**Screening crystals that contain tin for a wanted band gap**

Which of these 13 crystals that contain tin has a band gap of 6.32 eV, to within 0.20 eV? We work through them one at a time with GLLB-SC in GPAW. The crystal structures were relaxed beforehand with PBE, not with the method used for these values. Below is the mean atomic mass of each candidate, known before the search starts.

| candidate | mean atomic mass (u) |
|---|---|
| Mg3Sn2PbSe6 (C2/m) | 82.61 |
| Zn2SnO3 (Cmc2_1) | 49.58 |
| KScSn2O6 (Pmm2) | 41.75 |
| Rb2SnF6 (P-3) | 44.85 |
| SnPbO3 (P4mm) | 74.78 |
| Ti5SnN8 (R-3m) | 33.58 |
| Cs2SnI6 (Fm-3m) | 127.33 |
| SiGe3Sn2N8 (Pm) | 42.53 |
| Si6Ge5Sn (Cm) | 54.20 |
| SnSiO4 (I4_1/amd) | 35.13 |
| GeSn3O8 (C2/m) | 46.40 |
| SrSnO3 (I4/mcm) | 50.87 |
| Si3SnO8 (P3) | 27.58 |

Among crystals that contain tin, a higher mean atomic mass mostly goes with a smaller band gap, according to earlier results. This tells us where to look first. We start with Zn2SnO3, which gives 3.08 eV. That is too low, so next we take a crystal with a lower mean atomic mass: Si3SnO8, whose mean atomic mass is 27.58 u. It gives 6.41 eV. The result lies within the tolerance, so this crystal is the one we wanted.